Among 10 crystals of space group I4/mmm that contain phosphorus, a crystal with an elastic constant C11 of 123.2 GPa, within 7.0 GPa, was sought. Candidates were calculated one after another with PET-OMat-S in UPET. Earlier calculations had provided the formation energy for every candidate. These values are given in the following table.

| candidate | formation energy (eV/atom) |
|---|---|
| Zr2TaP3 | -1.044 |
| CsTi2P2 | -0.824 |
| Li2P2C | -0.060 |
| CsZr2P2 | -0.834 |
| YNi2P2C | -0.620 |
| CsRe2P2 | -0.215 |
| CsV2P2 | -0.526 |
| CsHf2P2 | -0.736 |
| SrVP2 | -0.754 |
| Ca2ZnP2 | -0.873 |

Among crystals of space group I4/mmm that contain phosphorus, earlier results had shown that a higher formation energy was mostly accompanied by a lower elastic constant C11. I used this to choose the next candidate.

The first candidate was Li2P2C, whose elastic constant C11 came out as 38.3 GPa.

The result was too low. A candidate with a lower formation energy was therefore chosen, CsV2P2 at -0.526 eV/atom, and it gave 63.6 GPa.

Since the result was too low, the next candidate was chosen with a lower formation energy. This was SrVP2 (-0.754 eV/atom), which gave 127.5 GPa.

This was the crystal that had been sought, and the search ended there.